# Selection of a crystal with a target density from crystals of space group P-1

From a set of 12 crystals of space group P-1, a crystal with a density of 3.8 g/cm³, allowing a deviation of 0.3 g/cm³, is to be found. Each candidate is calculated individually in UPET at the PET-OMat-S level. The mean atomic mass of each candidate is already known and is listed in the following table.

| candidate | mean atomic mass (u) |
|---|---|
| NaTaH3O | 37.2 |
| Ni2BC | 35.1 |
| Li2CuMo2O8 | 30.6 |
| WMo3 | 117.9 |
| ScAlBr2Cl4 | 46.7 |
| NaNbH3O | 22.5 |
| NaVH3O | 15.5 |
| CuWO4 | 51.9 |
| Rb3AgAu2C6N6 | 50.8 |
| PdPt3Si4 | 100.5 |
| Pt4Se3S | 131.2 |
| Si4GeSn | 50.6 |

In earlier results for crystals of space group P-1, the density is mostly higher when the mean atomic mass is higher. The selection of candidates is based on this.

1. The search starts with ScAlBr2Cl4, which gives 3.1 g/cm³.
2. The last result falls short of the target. A candidate with a higher mean atomic mass is therefore calculated: CuWO4 (51.9 u), which yields 7.3 g/cm³.
3. This result is above the target, so a crystal with a lower mean atomic mass is taken next: Si4GeSn, whose mean atomic mass is 50.6 u. It gives 3.6 g/cm³.

With this result inside the tolerance, the crystal is identified as the one sought, after three runs.